Calculations at the PBEsol level with VASP 6.6.1 were used to find the biaxial strain in the (11-20) plane for which the density of Fe3N (P6_322) equals 7.966 g/cm³ to within 0.020 g/cm³. No runs are possible at settings other than -2, -1, 0, +1 and +2 %.

The search was started at 0 %, where 7.790 g/cm³ was found. The value obtained so far was too low. Since stretching a crystal usually lowers its density, the search moved to -1 %, which gave 7.873 g/cm³. The target is reached at about -2.1 % according to a straight line through the last two results. At -2 %, the closest available setting, 7.959 g/cm³ was found. This is within the tolerance, and the search was therefore ended.